# How the biaxial strain in the (010) plane must be set to reach the wanted volume per atom in Nb7MoN8 (Pmm2)

Problem: at which biaxial strain in the (010) plane does the volume per atom of Nb7MoN8 (Pmm2) reach 11.212 Å³, to within 0.020 Å³? This is answered by calculations with MACE-MPA-0 in MACE. Only 0, +0.8, +1.6 and +2.4 % may be used as settings for the runs.

We start at 0 % and obtain 10.890 Å³. At present the value is too low. It is known that stretching a crystal usually gives it more volume, so the search moves to +0.8 %. This gives 10.995 Å³. A linear estimate from the last two runs puts the target near +2.45 %. We take the closest setting, +2.4 %, and obtain 11.212 Å³. This is within the tolerance of the target, so the search ends here.